We want to find the biaxial strain in the (001) plane at which WMoN2 (Cc) has a volume per atom of 10.23 Å³, to within 0.02 Å³, using SevenNet-0 calculations in SevenNet. Calculations are available only at the following settings: -3, -2, -1 and 0 %.

The first run, at 0 %, gives 10.37 Å³. With the result too high, we can rely on a simple physical fact: stretching a crystal usually gives it more volume. The setting that this suggests next is -1 %, and it gives 10.22 Å³. That is close enough to the target of 10.23 Å³, and the search stops.